### Target lattice parameter a within crystals with the rock-salt structure that contain oxygen

This search goes through 8 crystals with the rock-salt structure that contain oxygen looking for a lattice parameter a of 5.6356 Å (tolerance 0.0400 Å). Each candidate is calculated on its own, using revPBE in the unnamed code.

The mean atomic mass of each candidate is already known:

```
candidate  mean atomic mass (u)
SrO                       51.81
CdO                       64.20
NiO                       37.35
CaO                       28.04
MnO                       35.47
FeO                       35.92
MgO                       20.15
BaO                       76.66
```

Earlier work on crystals with the rock-salt structure that contain oxygen suggests a rule of thumb: where the mean atomic mass is higher, the lattice parameter a is mostly larger too. We follow it here. Starting with MgO: 4.2886 Å. That falls short. Trying a higher mean atomic mass with BaO (76.66 u) gives 5.6232 Å. This is the crystal we were looking for, found after two runs.